We want the strain normal to the plane of In5Cl9 (R-3c) to equal −0.94 %, within 0.10 %. The setting we vary is the biaxial strain in the (0001) plane. Each run is a PBEsol calculation in VASP. Only the following settings can be chosen for a run: -2.4, -1.2, +1.2 and +2.4 %.

The first run is at +1.2 %. It gives −0.50 %.

The current value is too high. Here the physics helps, since a crystal that is stretched in a plane usually gets thinner across it. The next setting is therefore +2.4 %. It gives −0.89 %. This result is within the tolerance. No more runs are needed.